Tuning the density of AlGa4InN6 (Cmmm) by strain along [001] under uniaxial stress

Which strain along [001] under uniaxial stress gives AlGa4InN6 (Cmmm) a density of 7.130 g/cm³, within 0.004 g/cm³? Runs with PBEsol in VASP 6.6.1 settle it. The available settings are -1.6, -0.8, 0, +0.8 and +1.6 %, and no others can be run.

Starting at 0 % gives 7.090 g/cm³.

So far the result is too low. Because stretching a crystal usually lowers its density, the search moves to −0.8 %, which gives 7.111 g/cm³.

By a straight line through the last two points, the target lies at about −1.52 %. −1.6 % is the nearest setting and gives 7.130 g/cm³.

This meets the target of 7.130 g/cm³ within the tolerance, and the search ends after three runs.